### Finding a target formation energy among crystals of three elements

I looked among 10 crystals of three elements for a formation energy of -0.62 eV/atom, within 0.10 eV/atom. The formation energy was calculated for one candidate after another, with revPBE in SIESTA. The following table shows, for every candidate, the mean nearest-neighbour distance known from earlier calculations.

| candidate | structure | mean nearest-neighbour distance (Å) |
|---|---|---|
| Zr3Ti2N5 | Immm | 2.2036 |
| Al3P2N | P3m1 | 2.1579 |
| FeCoF4 | Cmmm | 2.0570 |
| AlNiCu2 | F-43m | 2.5256 |
| SrTiO3 | cubic perovskite | 2.1453 |
| TiVGe4 | F222 | 2.6377 |
| NiPdSi | P6_3/mmc | 2.4536 |
| Ta3NbS10 | Pmm2 | 2.3704 |
| Hf3SnO8 | I-42m | 2.0674 |
| MgAl2C2 | P-3m1 | 2.1254 |

I relied on a trend seen in earlier results for crystals of three elements: where the mean nearest-neighbour distance is larger, the formation energy is mostly higher as well.

The first candidate is TiVGe4, and its formation energy comes out as -0.22 eV/atom. Too high, so I looked for a smaller mean nearest-neighbour distance and took AlNiCu2 (2.5256 Å). The result is -0.27 eV/atom. Since the result is too high, the next candidate has a smaller mean nearest-neighbour distance. I chose NiPdSi (2.4536 Å), which gives -0.46 eV/atom. A straight line through the last two results puts the target at a mean nearest-neighbour distance of about 2.3930 Å. Of the remaining candidates, Ta3NbS10 comes closest (2.3704 Å), and it gives -0.70 eV/atom. This crystal meets the target of -0.62 eV/atom, and I ended the search here.